## Screening crystals that contain carbon for a target band gap

Goal: find which of 16 crystals that contain carbon has a band gap of 0.67 eV, within 0.10 eV. The band gap is calculated for one candidate at a time with rVV10 in the unnamed code.

Each candidate and its mean nearest-neighbour distance, computed earlier:

```
candidate,mean nearest-neighbour distance (Å)
H8Se3C16 (P2_12_12_1),1.27
H2C9S2N2Cl2 (P-1),1.38
GeSnPb3C3 (P3m1),2.36
H3C3S (P2_1/c),1.25
HgH4C3Br2N (P-1),1.54
Ge2C3 (R-3m),1.79
SiSnPbC (R3m),2.28
ZrGeSnC (R3m),2.36
Se2C (Pnma),1.72
TaGeSnC (R3m),2.31
CSO (R3m),1.30
H21C20 (P-1),1.13
CdH6C2 (P2_1/c),1.22
SiSnC2 (P-6m2),1.97
H15C14SO (P-1),1.18
SiPb3C2 (P3m1),2.24
```

Among crystals that contain carbon, a larger mean nearest-neighbour distance has mostly gone with a smaller band gap in earlier results, so that guides which candidate to try. The search begins with H21C20, whose band gap is 1.49 eV. Since the value is too high, HgH4C3Br2N is tried next for its larger mean nearest-neighbour distance of 1.54 Å. It gives 2.25 eV. Contrary to the rule of thumb, HgH4C3Br2N moved away from the target, so the mean nearest-neighbour distance is not all that matters. The search continues. Since the value is too high, SiSnC2 is tried next for its larger mean nearest-neighbour distance of 1.97 Å. It gives 0.60 eV. Close enough to 0.67 eV, so this crystal is the one looked for.